The aim is to find the pressure at which SrCuO2 (Cmcm) reaches a change in volume per atom of −9.08 %, to within 0.50 %. We use PET-MAD-S 1.6 calculations, run in UPET 0.3.1. The workflow supports runs at 5, 10, 15 and 20 GPa and at no other settings.

The starting point is 5 GPa, with a result of −5.00 %.

A first run at the outermost setting gave a value that was too high. The only way to go from there is toward the other end, so we tried 10 GPa next and got −8.99 %.

That falls within the tolerance, which finishes the search after two runs.